Here we search 11 crystals of 5 elements for an effective hole mass of 0.220 mₑ, allowing 0.050 mₑ either way. Every calculation is a PBEsol run in VASP 6.6.1, made for one candidate before moving on.

From earlier calculations, the minimum direct gap of each candidate is already known, as listed below.

| candidate | minimum direct gap (eV) |
|---|---|
| Zn2Cu4SiGeS8 (C2) | 0.909 |
| SrCaTiSnO6 (Pmmm) | 3.039 |
| Al12BiSb2As3P6 (P1) | 0.607 |
| HfSi2Ge4SnO16 (C2/m) | 2.132 |
| Al2B4Sb2As3P (Cm) | 0.493 |
| KBe2BBr2O3 (R32) | 4.809 |
| LiY3TeSeS3 (P-6) | 1.566 |
| Zr4Hf2Ni3Pt3Ge6 (P-4m2) | 0.438 |
| Cs2Ag2SiGeO6 (C2) | 1.631 |
| MgCdCu4Si2Se8 (Pm) | 0.592 |
| Ba4ZrHfTi2O12 (I4/mmm) | 2.353 |

In earlier results for crystals of 5 elements, those with a larger minimum direct gap have mostly had a larger effective hole mass, so we choose candidates with this in mind.

We begin with LiY3TeSeS3, and its effective hole mass is found to be 0.787 mₑ. To bring the value down, we move to Al2B4Sb2As3P, whose minimum direct gap of 0.493 eV is smaller. Its result is 0.254 mₑ. This is the crystal that meets the target of 0.220 mₑ, and we stop after two runs.